# Identifying a crystal with the required elastic constant C33 from among crystals of space group I-4

The task is to find which of 14 crystals of space group I-4 has an elastic constant C33 of 63.7 GPa, to within 3.0 GPa. The elastic constant C33 is calculated for one candidate at a time with PET-MAD-S 1.6 in UPET 0.3.1.

The table below lists the volume per atom of every candidate, as obtained in earlier calculations.

| candidate | volume per atom (Å³) |
|---|---|
| Cd4HgTe5 | 35.257 |
| Ca2WMoO8 | 13.009 |
| HfSi4C5 | 11.277 |
| LiAl2AgSe4 | 23.932 |
| Be2SiSnAs4 | 20.561 |
| AlCuSn2P4 | 22.098 |
| K2HgSiSe4 | 30.097 |
| Li2AlInSe4 | 24.752 |
| LiAl2AgS4 | 20.607 |
| MgAg2GeS4 | 22.396 |
| AlPO4 | 15.473 |
| Ga5Sb4P | 26.902 |
| HgAl2Se4 | 26.114 |
| LiAl2AgTe4 | 30.241 |

Earlier results for crystals of space group I-4 show that those with a larger volume per atom mostly have a lower elastic constant C33. This guides the choice of candidates.

1. First candidate: Ca2WMoO8, giving an elastic constant C33 of 130.3 GPa.
2. Being too high, this points towards a larger volume per atom. The candidate Be2SiSnAs4, with a volume per atom of 20.561 Å³, gives 117.7 GPa.
3. Since the value is too high, the search moves to a larger volume per atom and takes HgAl2Se4 (26.114 Å³), which yields 55.7 GPa.
4. From the last two results, a linear estimate puts the target at a volume per atom of roughly 25.397 Å³. Among those left, Li2AlInSe4 is nearest with 24.752 Å³. It yielded 53.0 GPa.
5. The result for Li2AlInSe4 moved away from the target, contrary to the rule of thumb, so the volume per atom is not the only factor at work. Next comes LiAl2AgSe4, chosen for its smaller volume per atom of 23.932 Å³ because the last result was too low, and it yields 60.0 GPa.
6. This is below the target, so a crystal with a smaller volume per atom was chosen next: MgAg2GeS4, whose volume per atom is 22.396 Å³. It gives 64.2 GPa.

That matches the target of 63.7 GPa, so this is the crystal being looked for.